## A target ionisation energy among films that contain aluminium

Among 9 films that contain aluminium, the task is to find a crystal whose ionisation energy is 6.092 eV to within 0.030 eV. The ionisation energy is calculated with LAK, in VASP, candidate by candidate. Before the calculations, the structures were relaxed using PBEsol. The table sets out the band gap of every candidate, as known from earlier calculations.

\begin{tabular}{lrrr}
\hline
candidate & crystal structure & film & band gap (eV) \\
\hline
Al4C3(11-20) & R-3m & 8.3 Å & 1.27 \\
AlN(110) & rock salt & 21.5 Å & 1.70 \\
AlGaPN(11-20) & P3m1 & 5.3 Å & 1.57 \\
AlP(10-10) & wurtzite & 10.0 Å & 2.44 \\
Al5Sb3As2(11-20) & – & 11 Å, As at the surface & 1.71 \\
Al2GaInSb4(010) & Cm & 8.8 Å & 0.99 \\
Al5Sb3P2(11-20) & – & 11 Å, P at the surface & 1.80 \\
Al6SbAs2P3(100) & C2 & 18.0 Å & 1.34 \\
Al2Ga2SbP2Cl3(100) & – & 10 Å, Sb at the surface & 1.77 \\
\hline
\end{tabular}

Among films that contain aluminium, a larger band gap has mostly gone with a higher ionisation energy in earlier results. The choice follows this.

Candidate one is Al6SbAs2P3(100): 5.575 eV. As the value is below the target, Al2Ga2SbP2Cl3(100) is chosen next for its larger band gap of 1.77 eV. It yields 5.240 eV. Al2Ga2SbP2Cl3(100) runs against the expected trend and moves away from the target. Other factors besides the band gap play a part. The search continues. As the value is below the target, AlP(10-10) is chosen next for its larger band gap of 2.44 eV. It yields 6.105 eV. Close enough to 6.092 eV, so this crystal is the one looked for.